The question is which of 9 crystals that contain titanium reaches a Young's modulus of 106.37 GPa, within 8.00 GPa. I compute the candidates one by one with SevenNet-l3i5 in SevenNet 0.13.0. Earlier calculations provide the volume per atom for each candidate, as follows.

```
candidate,structure,volume per atom (Å³)
HfTiS4,P2_12_12,20.59
Ti2VSi6,Fmmm,13.69
Ti2NbMoN4,P3m1,10.51
TiTa2V2C5,I4/mmm,10.30
TiAlCo8W2,P3m1,12.05
HfTi2SiO8,P2/m,10.50
HfTiCrN3,P3m1,10.02
HfTi2WSi4,Pmm2,15.74
La2TiRuO6,P4/mmm,12.54
```

Among crystals that contain titanium, those with a larger volume per atom have mostly shown a lower Young's modulus in earlier results. I relied on this when selecting candidates. TiAlCo8W2 comes first, and its Young's modulus is 162.94 GPa. To bring the value down, I pick Ti2VSi6, with a larger volume per atom (13.69 Å³), and get 105.21 GPa. This is the crystal I was looking for.